### Finding a crystal with a chosen minimum direct gap among crystals of space group P3m1

Among 14 crystals of space group P3m1, which one reaches a minimum direct gap of 0.422 eV, within 0.040 eV? We calculate the minimum direct gap with WC in FLEUR MaX-R8.1, candidate by candidate. Before these calculations, all structures had been relaxed with PBEsol.

The table gives the known mean atomic mass of each candidate:

| candidate | mean atomic mass (u) |
|---|---|
| Ca2SbCl | 59.34 |
| Al2InP3 | 43.62 |
| Al2InAs3 | 65.59 |
| Al2InN3 | 35.13 |
| InAlSb2 | 96.33 |
| YAl2InN4 | 39.21 |
| AlBPN | 20.69 |
| Zn5CdSe6 | 76.09 |
| InBN2 | 38.41 |
| ScIn2N3 | 52.77 |
| SiSn | 73.40 |
| TiSi2C3 | 23.34 |
| ZnCd3Se4 | 89.81 |
| Al2InSb3 | 89.01 |

The trend holds within crystals of space group P3m1. Earlier results link a higher mean atomic mass to a smaller minimum direct gap in most cases. So the mean atomic mass guides the choice.

We calculate Al2InAs3 first. Its minimum direct gap is 0.749 eV.

Too high. The next choice is Al2InSb3, whose mean atomic mass is higher, at 89.01 u. Its result is 0.622 eV.

We are above the target. We pick a crystal with a higher mean atomic mass. That is InAlSb2, with 96.33 u, and it gives 0.388 eV.

This crystal is the one sought. The search took three runs.